**Finding a target volume per atom among crystals that contain oxygen**

Here is how I searched the 11 crystals that contain oxygen for one with a volume per atom of 15.002 Å³, to within 0.700 Å³. Each volume per atom was calculated separately with r2SCAN in the unnamed plane-wave code. I started from the known mean atomic mass of each candidate, listed in the table below.

| candidate | mean atomic mass (u) |
|---|---|
| ZnCdHgO3 (C2/m) | 71 |
| Rb2PbO2 (P2_12_12_1) | 82 |
| Co2RuO4 (Imma) | 40 |
| NbInPb2O6 (Amm2) | 72 |
| Ba2Sr2P2O (I4/mmm) | 75 |
| LaYO3 (P3m1) | 55 |
| Zr2N2O (P2_1/m) | 45 |
| Sr3MgO (Pm-3m) | 61 |
| Bi2SeO6 (Ccce) | 66 |
| VAlO3 (cubic perovskite) | 25 |
| Mg2Zn2CdO5 (Imm2) | 37 |

Since earlier results for crystals that contain oxygen show that a higher mean atomic mass mostly comes with a larger volume per atom, I let this guide the choice.

To begin with I took Ba2Sr2P2O, which gave 28.519 Å³. Being too high, the result pointed to a crystal with a lower mean atomic mass. That was Co2RuO4, at 40 u, with a result of 10.001 Å³. On a straight line through the previous two points the target falls at a mean atomic mass of about 49 u. Taking the nearest candidate left, Zr2N2O (45 u), gave 12.794 Å³. A straight line through the last two results puts the target at a mean atomic mass of about 49 u. Of the crystals left, LaYO3 comes nearest, at 55 u, and it gave 15.015 Å³. That matches 15.002 Å³, so this crystal is the one the search was after.